Using GPAW 26.7.0 with PBEsol, a series of runs for La2AlNiO6 (P4/mmm) was made to locate the biaxial strain in the (001) plane that gives an in-plane stress of 2.03 GPa to within 0.40 GPa. At -1, -0.5, +0.5 and +1 %, and at no other setting, runs could be performed.

The first run, at -0.5 %, gives -2.20 GPa. The value obtained so far is too low. Since more stretching needs more tensile stress, the next run uses +1 %, which gives 4.10 GPa. Joining the last two runs by a straight line gives an estimate of about +0.51 %, and the closest setting that can be used, +0.5 %, gives 2.10 GPa. The result meets the target of 2.03 GPa within the tolerance, which ends the search.

For reference, the runs discussed above are summarized below in chronological order.

| strain (%) | in-plane stress (GPa) |
|---|---|
| -0.5 | -2.20 |
| 1 | 4.10 |
| 0.5 | 2.10 |